For AlB4PN4 (Cm), which pressure brings the volume per atom to 9.464 Å³? We accept a result within 0.100 Å³. Calculations are done with rev-vdW-DF2, using VASP 6.6.1. The setting is limited to a fixed set. It can take 0, 2.5, 5 and 7.5 GPa, and nothing in between.

At 0 GPa, the first run gives 11.256 Å³. The value so far is too high. Since pressure lowers the volume per atom, the next setting is 5 GPa. It gives 9.454 Å³.

The result lies within the tolerance, so the search is over. For exactly 9.464 Å³, interpolation gives a setting of about 4.97 GPa.